For Ti2W5 (Fmmm), the question is which strain along [100] under uniaxial stress gives a density of 15.26 g/cm³, to within 0.01 g/cm³. It is answered with PET-OMAD-S calculations in UPET. The available settings are limited to -1, 0, +1 and +2 %.

At 0 %, the first result is 15.35 g/cm³.

+2 % is chosen next because the value is too high and stretching a crystal usually lowers its density. It gives 15.26 g/cm³.

The result is close enough to the target, and no further runs are needed.